The question for Zr3Hf2TiN6 (P3m1) is at which biaxial strain in the (0001) plane its volume per atom reaches 10.77 Å³, within 0.02 Å³. We answer it with PBEsol calculations in VASP. The calculations can only be run at the following settings: -3.6, -2.4, -1.2 and 0 %.

The search begins at 0 %, where the value is 11.25 Å³. Our current result is too high. We know from physics that stretching a crystal usually gives it more volume. This points to -1.2 % as the next setting, and the calculation gives 11.10 Å³.

Drawing a straight line through the last two results, we expect the target near -3.8 %. We run the closest available setting, -3.6 %, and obtain 10.77 Å³. The result therefore meets the target of 10.77 Å³ within the tolerance, and we end the search.

All of the runs discussed so far are collected in the following table in the order they were carried out.

| strain (%) | volume per atom (Å³) |
|---|---|
| 0 | 11.25 |
| -1.2 | 11.10 |
| -3.6 | 10.77 |